## Finding a crystal with a given minimum direct gap among crystals of three elements

We look for a crystal with a minimum direct gap of 1.890 eV, within 0.100 eV, among 15 crystals of three elements. Each candidate is calculated separately with G0W0@PBE, using VASP 6.6.1. The geometries of the crystals come from an earlier relaxation with r2SCAN+D3(BJ).

The mean atomic mass of each candidate is known beforehand and appears in the table below.

| candidate | mean atomic mass (u) |
|---|---|
| ZrSnS4 (P3m1) | 56.36 |
| SrPbBr4 (P4/nmm) | 102.41 |
| H5C9Cl (P-1) | 9.91 |
| Ga4Se3S (P3m1) | 68.48 |
| ScInTe3 (P3m1) | 108.52 |
| BiSbS3 (R3m) | 85.38 |
| Zr3Se2S4 (P-1) | 62.21 |
| B2AsN (Cmm2) | 27.64 |
| ZrHf2S6 (P-3m1) | 71.17 |
| MgSnO3 (P4mm) | 38.20 |
| LiHO (P4/nmm) | 7.98 |
| BiTeF (P6_3mc) | 118.53 |
| HfPtSe4 (P2/m) | 114.91 |
| ScInS3 (P3m1) | 51.19 |
| NbS2Cl2 (C2/m) | 45.59 |

In earlier results for crystals of three elements, candidates with a higher mean atomic mass have mostly had a smaller minimum direct gap. This is used here to narrow the choice.

Starting with Ga4Se3S, we obtain 2.082 eV. As the result exceeds the target, we turn to a crystal with a higher mean atomic mass, namely ZrHf2S6 (71.17 u), which yields 2.563 eV. Against the rule of thumb, ZrHf2S6 gave a value further from the target. The mean atomic mass alone does not decide the outcome, and the search goes on. Since the last result is too high, SrPbBr4 is chosen next for its higher mean atomic mass of 102.41 u. The calculation gives 4.101 eV. The calculation for SrPbBr4 did not follow the rule of thumb, as its result lies further from the target. The mean atomic mass is thus only a rough guide, and the search proceeds. As the result exceeds the target, we turn to a crystal with a higher mean atomic mass, namely BiTeF (118.53 u), which yields 1.870 eV. The result falls within the tolerance, so this crystal is the one sought, found after four runs.